This search covers 13 crystals of three elements. The target is a density of 4.5 g/cm³, within 0.2 g/cm³. We run PET-OMAD-S in UPET for one candidate at a time.

Below is the mean atomic mass of each candidate. These values are already known.

```
candidate,structure,mean atomic mass (u)
YAl3O6,R3,26.6
AlGa2N3,P-3m1,34.7
AlGa3Bi4,R3m,134.0
Mg2ZnPd,P4/mmm,55.1
Au3AsS4,I-42m,99.3
Ge7SnSb4,P2,92.8
MgZnAg6,P4/mmm,92.1
CdCuAg,Imma,94.6
InAgSn,Amm2,113.8
InNiSb,half-Heusler,98.4
HfSi5C6,P3m1,32.6
AlTlSe2,I4/mcm,97.3
Mg4GePb,P4/mmm,62.8
```

Which candidate comes next? For crystals of three elements, earlier results help. A higher mean atomic mass there mostly means a higher density. The first candidate is MgZnAg6. The calculation gives 9.3 g/cm³. Too high. We move to a lower mean atomic mass and choose YAl3O6, whose mean atomic mass is 26.6 u. The result is 4.6 g/cm³. This value is close enough to 4.5 g/cm³. We have found our crystal.